### The share of Nb replaced by Ta at which NbP (I4_1md) reaches the wanted density

The density of NbP (I4_1md) should come to 7.64 g/cm³, within 0.20 g/cm³. I searched for the share of Nb replaced by Ta that does this, using PBEsol in CP2K 2026.2. The calculations can only be done at 0, 25, 50, 75 and 100 %, so those are the values to pick from.

The starting point was 100 %, which gave 11.33 g/cm³. The value from the first run was too high, and that run already used an extreme setting. So the search can only go one way. 75 % comes next and gives 10.13 g/cm³. Drawing a straight line through the last two points gives about 23 %. The closest I could run was 25 %, which gave 7.75 g/cm³. This lies within the tolerance of the target. The search took three runs.